The search concerns 11 antimony-doped crystals, of which one with a substitution energy of 5.30 eV (within 0.20 eV) is wanted. Each substitution energy is calculated separately with PET-OMat-S in UPET 0.3.1.

Earlier calculations give the following values of the distance to the site's neighbours for the candidates.

```
candidate	crystal structure	defect	mean distance to neighbours (Å)
Li2MgBi	P4/mmm	Sb-doped, cell of 32 atoms	3.06
Si5Ge8Sn3	Pmm2	Sb-doped, cell of 32 atoms	2.69
Si2Ge3Sn	I-4m2	Sb-doped, cell of 30 atoms	2.67
Ag4SnBi	F-43m	Sb-doped, cell of 24 atoms	3.36
In2Pt	antifluorite	Sb-doped, cell of 24 atoms	2.77
ZrNi4Sn	F-43m	Sb-doped, cell of 24 atoms	2.92
GaAs	wurtzite	Sb-doped, cell of 48 atoms	2.63
Ni3Sn2S2	R-3m	Sb-doped, cell of 28 atoms	2.78
ZnCdTeSe	R3m	Sb-doped, cell of 28 atoms	2.95
CsBi2	cubic Laves	Sb-doped, cell of 24 atoms	3.43
LaTi2TaO8	I-4m2	Sb-doped, cell of 36 atoms	1.97
```

Earlier results for antimony-doped crystals show that a larger distance to the site's neighbours mostly goes with a lower substitution energy. This is used to guide the choice. For Sb-doped CsBi2, taken first, the substitution energy is found to be 0.03 eV. This is too low, so a crystal with a smaller distance to the site's neighbours is taken next: Sb-doped GaAs, with 2.63 Å. It gives 0.56 eV. The result falls short of the target, and a candidate with a smaller distance to the site's neighbours is therefore chosen, namely Sb-doped LaTi2TaO8 (1.97 Å). It yields 6.84 eV. No crystal was found. To reach 5.30 eV, a distance to the site's neighbours between 1.97 Å and 2.63 Å would be required according to the results and the search rule, and no untried candidate has one. The value for Sb-doped LaTi2TaO8, 6.84 eV, came closest.